## MgO (rock salt): adjusting strain along [111] under uniaxial stress to reach a chosen band gap

This search fixes the strain along [111] under uniaxial stress for which MgO (rock salt) reaches a band gap of 4.611 eV, give or take 0.010 eV. Calculations: PBEsol, Elk. Before these calculations, another method, r2SCAN, relaxes the crystal structures. The only settings we can calculate are 0, +0.75, +1.5 and +2.25 %.

Starting point 0 %. Result: 4.762 eV.

At the extreme setting tried first, the value is too high, so only one direction is open. The next run takes +0.75 % and returns 4.686 eV.

We fit a straight line to the last two runs, which hits the target near +1.49 %. The run at +1.5 %, closest to that, gives 4.607 eV.

This meets the target of 4.611 eV, so no further runs are needed.

Here are the runs from this entry, in the order they ran.

| strain (%) | band gap (eV) |
|---|---|
| 0 | 4.762 |
| 0.75 | 4.686 |
| 1.5 | 4.607 |